The question is which biaxial strain in the (001) plane gives Nb4AsP3 (C2) a volume per atom of 17.01 Å³, allowing 0.02 Å³. It is settled by SevenNet-0 calculations in SevenNet. The data cover the settings -0.8, 0, +0.8 and +1.6 % and no others.

The search begins at 0 %, with a result of 16.70 Å³. It is known that stretching a crystal usually gives it more volume. With the current value too low, the next run uses +1.6 % and yields 17.01 Å³. Here the result is close enough to 17.01 Å³ to fall within the tolerance, which ends the search.